Crystals that contain lithium screened for a given formation energy

The aim was to find which of 9 crystals that contain lithium had a formation energy of −1.433 eV/atom, within 0.060 eV/atom. The formation energy was calculated for one candidate at a time with LDA in SIESTA. Each candidate's mean nearest-neighbour distance, known from previous calculations, is shown in the table below.

| candidate | structure | mean nearest-neighbour distance (Å) |
|---|---|---|
| Li3Sb | P4/mmm | 2.902 |
| LiTi2N3 | Cmcm | 1.923 |
| NaLi5Br2Cl4 | C2/m | 2.490 |
| LiFePO4 | Pnma | 1.686 |
| LiInSe2 | P3m1 | 2.491 |
| LiBiO3 | R3c | 2.014 |
| LiBi | P4/mmm | 3.114 |
| Li2Ag4O3 | P-3m1 | 2.135 |
| LiCd7 | P-6m2 | 2.926 |

Earlier results for crystals that contain lithium showed that those with a larger mean nearest-neighbour distance mostly had a higher formation energy. This guided the choice of candidates. The first candidate was LiFePO4, with a formation energy of −2.266 eV/atom. This was too low, so a crystal with a larger mean nearest-neighbour distance came next: Li2Ag4O3, whose mean nearest-neighbour distance was 2.135 Å. It gave −0.698 eV/atom. From the last two results, a linear estimate placed the target near a mean nearest-neighbour distance of 1.925 Å. The candidate closest to this, LiTi2N3 with 1.923 Å, gave −1.941 eV/atom. A linear estimate from the last two results pointed to a mean nearest-neighbour distance of about 2.010 Å. The nearest remaining candidate was LiBiO3 (R3c) (2.014 Å), which gave −1.540 eV/atom. No untried candidate was found with a mean nearest-neighbour distance between 2.014 Å and 2.135 Å, the range in which the results and the search rule placed the wanted crystal. The nearest value recorded was −1.540 eV/atom, for LiBiO3 (R3c). The search was closed at that point.